The problem is to find the biaxial strain in the (001) plane at which the volume per atom of MnAu2 (I4/mmm) reaches 16.45 Å³, within 0.04 Å³. Calculations with PBEsol in VASP 6.6.1 are used to answer it. Calculations are available only at the following settings: -3, -1.5, 0, +1.5 and +3 %.

The calculation at 0 %, our starting point, gives 15.99 Å³. Because stretching a crystal usually gives it more volume, a result that is too low tells us on which side of the current setting to look. The next run uses +1.5 % and yields 16.18 Å³.

A straight line through the last two runs reaches the target at about +3.6 %. The nearest available setting is +3 %, which gives 16.43 Å³. This value is close enough to 16.45 Å³, and the search is complete after three runs.